One candidate at a time, PBE0@PBE runs in GPAW 26.7.0 look for a crystal among 9 crystals with the spinel structure with a band gap of 5.4 eV, within 0.1 eV. Structures come from an earlier relaxation with PBE.

The table gives the known mean atomic mass for every candidate.

```
candidate  mean atomic mass (u)
ZnAl2S4                   35.37
In2CdO4                   58.01
Cd2SnO4                   58.22
CaBi2O4                   74.58
ZnAl2O4                   26.19
Al2HgS4                   54.68
ZnGa2O4                   38.40
ZnIn2O4                   51.29
CdAl2O4                   32.91
```

For crystals with the spinel structure, earlier results suggest that the band gap is mostly smaller where the mean atomic mass is higher, so the choice follows the mean atomic mass.

1. First up is ZnGa2O4, at 4.7 eV.
2. The result is too low. Next comes CdAl2O4, whose mean atomic mass is lower (32.91 u). It gives 5.0 eV.
3. To go up, the next choice is ZnAl2O4, whose mean atomic mass of 26.19 u is lower. It gives 6.4 eV.

Outcome: none. By the search rule and the results so far, the mean atomic mass should lie between 26.19 u and 32.91 u. No remaining candidate has a mean atomic mass in that interval. The nearest value came from CdAl2O4 (5.0 eV).